# Search over share of Nb replaced by W for the target lattice parameter a of Nb (bcc)

The question is which share of Nb replaced by W gives Nb (bcc) a lattice parameter a of 3.1530 Å, within 0.0080 Å. It was answered by calculations with r2SCAN in VASP 6.6.1. Bear in mind that we can only look at 0, 25, 50, 75 and 100 %, since those are the settings for which runs can be done here.

At 25 %, the starting point, the result is 3.2707 Å. Too high so far, and one point is not enough to choose a direction. The second run, at 50 %, gives 3.2294 Å.

A straight line through the last two runs reaches the target at about 96 %. The nearest available setting is 100 %, which gives 3.1565 Å. That meets the target within the tolerance, which ends the search after three runs.